**Finding the biaxial strain in the (001) plane that gives BaSrZr2O6 (P4/mmm) the wanted density**

At what biaxial strain in the (001) plane does the density of BaSrZr2O6 (P4/mmm) come to 5.732 g/cm³, within 0.010 g/cm³? This is settled by calculations with VASP using r2SCAN. In practice this question can only be addressed at 0, +1, +2 and +3 %, since these are the only settings at which runs are possible.

A calculation at +1 % provides the starting value of 5.644 g/cm³.
The result so far was too low, and since stretching a crystal usually lowers its density, the next run used 0 %, which gave 5.731 g/cm³.
Since this meets the target of 5.732 g/cm³ within the tolerance, the search ended here, having required two runs in all.